The search looks among 9 films with (111) faces for one with an ionisation energy of 7.65 eV, within 0.20 eV. Each candidate is calculated in turn with PBE in SIESTA.

The following table shows the band gap for each candidate, taken from earlier calculations.

| candidate | crystal structure | film | band gap (eV) |
|---|---|---|---|
| CaF2(111) | fluorite | 6.2 Å | 6.994 |
| Na2Li8O5(111) | – | 13 Å, Na at the surface | 0.605 |
| PbF2(111) | fluorite | 13.8 Å | 4.196 |
| Ge3H(111) | – | 10 Å, H-capped, H at the surface | 0.691 |
| CdF2(111) | fluorite | 9.5 Å | 3.113 |
| Mg2Sn(111) | antifluorite | 7.9 Å | 0.486 |
| Na2O(111) | antifluorite | 12.8 Å | 1.727 |
| Si(111) | diamond | 18.9 Å, H-capped | 0.860 |
| C(111) | diamond | 4.1 Å, H-capped | 3.906 |

Earlier results for films with (111) faces suggest a rule. A larger band gap mostly comes with a higher ionisation energy. Candidates were chosen with this in mind. First, Na2Li8O5(111) is tried. It gives an ionisation energy of 0.97 eV. This falls short of the target. PbF2(111) is chosen next, since its band gap of 4.196 eV is larger. The result is 6.59 eV. This lies below the target. A larger band gap is needed. CaF2(111) has 6.994 eV and gives 7.64 eV. The crystal meets the condition. The search took three runs.